The question is which of 11 crystals of three elements reaches a minimum direct gap of 1.1 eV to within 0.1 eV. Candidates are calculated one after another with rev-vdW-DF2 in VASP 6.6.1.

Below is the known mean atomic mass of every candidate.

```
candidate          mean atomic mass (u)
AlB2N3 (P-6m2)                     15.1
Sn6Se5S (Amm2)                     94.9
BPS4 (I222)                        28.3
In3Ag5O4 (Cm)                      79.0
AsPO4 (Pnma)                       28.3
CuBiO2 (Pma2)                      76.1
GePbO2 (Pnma)                      78.0
ScB2N3 (P6_3/mcm)                  18.1
Mg2TeSe (R3m)                      63.8
WMoS4 (Cm)                         68.0
Ge3SnO4 (Pm)                       50.1
```

For crystals of three elements, previous results show that the minimum direct gap is mostly smaller where the mean atomic mass is higher. The next candidate is chosen with this in mind. The calculation of WMoS4, as first candidate, yields 1.6 eV. Since the value lies above the target, In3Ag5O4 is chosen for its higher mean atomic mass of 79.0 u. Its result is 0.5 eV. The last two results, taken on a straight line, point to a mean atomic mass of about 73.0 u. The next candidate is therefore CuBiO2 (76.1 u), giving 1.1 eV. This crystal is therefore the one sought, and no further candidates are examined.